## Tuning the mean nearest-neighbour distance of Al4CuRh (P4/mmm) by pressure

Goal: the pressure at which the mean nearest-neighbour distance of Al4CuRh (P4/mmm) reaches 2.456 Å, within 0.003 Å. Calculations use r2SCAN in VASP. The choice is limited to 0, 2.5, 5 and 10 GPa. Runs at other settings are not possible.

Starting point: 0 GPa. Result: 2.525 Å.

The result is too high. From physics, pressure usually brings the atoms closer together. That points to 2.5 GPa as the next setting. 2.5 GPa gives 2.506 Å.

A straight line through the last two runs reaches the target at about 9.1 GPa. The nearest available setting is 10 GPa. It gives 2.457 Å.

The target was 2.456 Å. This result is within the tolerance. No further runs are needed.